The task is to set the pressure so that the mean nearest-neighbour distance of Zr2Ge2TeO (P4mm) is 2.62 Å, give or take 0.01 Å. We use PBE calculations in VASP. Only the following settings are possible for the runs: 0, 2.5, 5, 7.5 and 10 GPa.

The first run is at 0 GPa. It gives 2.64 Å. It is known that pressure usually brings the atoms closer together. The current value is too high, so the next setting was 5 GPa. This run gave 2.60 Å. The last two runs give a linear estimate of about 2.5 GPa. The nearest available setting is 2.5 GPa. It gives 2.62 Å. This is within the tolerance, and the search is finished.

Table of all runs, in the order they were carried out:

```
pressure (GPa),mean nearest-neighbour distance (Å)
0,2.64
5,2.60
2.5,2.62
```